# Matching a target substitution energy within point defects in crystals that contain bismuth

We screen 9 point defects in crystals that contain bismuth for a substitution energy of 3.63 eV, allowing 0.20 eV, with sequential r2SCAN+rVV10 calculations in the unnamed code.

Earlier calculations give the following values of change in volume per atom for the candidates.

```
candidate    crystal structure                      defect  change in volume (%)
Bi4Te3                    R-3m  Se-doped, cell of 28 atoms                 −0.97
Bi3Se4                    R-3m   I-doped, cell of 28 atoms                  2.01
Bi4Sb2Te8S                C2/m  Mg-doped, cell of 30 atoms                 −2.20
SrBi2O4                   C2/m   P-doped, cell of 28 atoms                 10.66
Bi3SbTe5Se                  Cm  Hg-doped, cell of 40 atoms                 −0.28
BiSb5Te6Se3                 Cm  Si-doped, cell of 30 atoms                 −1.91
Y3BiO3                    C2/m  Se-doped, cell of 28 atoms                  4.28
Pt2Bi2O7                 Fd-3m  Ga-doped, cell of 44 atoms                 −0.82
Ge2BiSbTe5                 R3m  Hf-doped, cell of 36 atoms                 −0.57
```

For point defects in crystals that contain bismuth, a larger change in volume per atom mostly goes with a higher substitution energy in earlier results. We use this trend to choose the next candidate.

Our first calculation, for I-doped Bi3Se4, gives 0.90 eV. Since the result is too low, the next candidate has a larger change in volume per atom. Se-doped Y3BiO3 (4.28 %) gives 3.61 eV. This crystal fulfils the criterion, which concludes the search.